**Determination of the thickness of a film with (100) faces that yields a prescribed surface energy in ZrSiO4 (I-4m2)**

Calculations with PBEsol in GPAW are used to find the thickness of a film with (100) faces for which ZrSiO4 (I-4m2) attains a surface energy of 0.765 J/m², to within 0.006 J/m². The settings considered here are restricted to 3.7, 5.6, 7.4 and 9.3 Å.

The search is begun at 3.7 Å, where 0.746 J/m² is found. The first calculation used the setting at one end of the range and gave a value below the target. The search was accordingly restricted to the remaining side, where 5.6 Å yielded 0.765 J/m². This lies within the tolerance, and the search was concluded after two runs.